This search covers 15 crystals that contain scandium. We seek a formation energy of -0.92 eV/atom within 0.10 eV/atom. Each candidate is calculated in turn with MACE-MPA-0 in MACE.

Known values of mean nearest-neighbour distance from earlier calculations:

```
candidate            structure  mean nearest-neighbour distance (Å)
Sc2Al3BiO9                Cmmm                                 1.94
ScAlO3                     R32                                 1.97
ScPO4                     Cmmm                                 1.77
Sc2AlGaSb4                P3m1                                 2.73
RbScCdN2                 P-4m2                                 2.42
ScAl5N6                   P3m1                                 1.92
Sc2GeTe2Se2               Pmm2                                 2.77
YScIn2N4                    Cm                                 2.31
ScGaBi2O6                  R-3                                 2.11
YSc3InN5                  Imm2                                 2.28
ScTa                    P4/mmm                                 2.93
ScAl2Ga4InN8             I-4m2                                 1.96
ScAgSe2                 P4/mmm                                 2.78
ScZnTlC2                 P-4m2                                 2.30
ScBiO3        cubic perovskite                                 2.21
```

The choice follows a trend from earlier results for crystals that contain scandium: where the mean nearest-neighbour distance is larger, the formation energy is mostly higher. For ScAlO3, the first candidate, the formation energy is -3.35 eV/atom. Since this is too low, a crystal with a larger mean nearest-neighbour distance is taken next: Sc2GeTe2Se2, with a mean nearest-neighbour distance of 2.77 Å, which gives -1.00 eV/atom. This is the crystal sought. In total, two runs were made.